This search looks for the biaxial strain in the (010) plane giving NiCu5Sn2 (Amm2) a volume per atom of 13.03 Å³, with a tolerance of 0.01 Å³. Each run is an LDA calculation in SIESTA 5.4.2. The set-up allows -3, -2, -1 and 0 % only, so any answer has to come from one of these.

A first calculation at 0 % comes out at 13.11 Å³. Current result too high. Physically, stretching a crystal usually gives it more volume. That points towards -1 %, which returns 13.03 Å³. That is near enough to 13.03 Å³. Search finished after two runs.